Which of 10 crystals that contain tantalum has a volume per atom of 11.02 Å³, within 0.30 Å³? The candidates were calculated one at a time with r2SCAN in the unnamed plane-wave code to answer this. The following table gives the known mean atomic mass of each candidate.

| candidate | structure | mean atomic mass (u) |
|---|---|---|
| SrTaNiAs2 | I-4m2 | 95 |
| TaMoCN | P-6m2 | 76 |
| Sc2TaNbO8 | P2 | 41 |
| TaPtSi2 | Pmn2_1 | 108 |
| TaSi3C4 | Cm | 39 |
| TaMo3N4 | P-6m2 | 66 |
| Ti2Ta2VC5 | R-3m | 57 |
| Hf2TaNbGe4 | Pmmm | 115 |
| Ti2TaSi2 | P4/mbm | 67 |
| Ti2Ta2Si3Ge | Pmm2 | 77 |

Since earlier results for crystals that contain tantalum mostly pair a higher mean atomic mass with a larger volume per atom, candidates were chosen with this in mind.

The first calculation, for SrTaNiAs2, gives a volume per atom of 20.70 Å³. To bring the value down, the search moves to a lower mean atomic mass and takes TaSi3C4 (39 u), which gives 10.83 Å³. This is the crystal the search was looking for, so no further candidates were examined.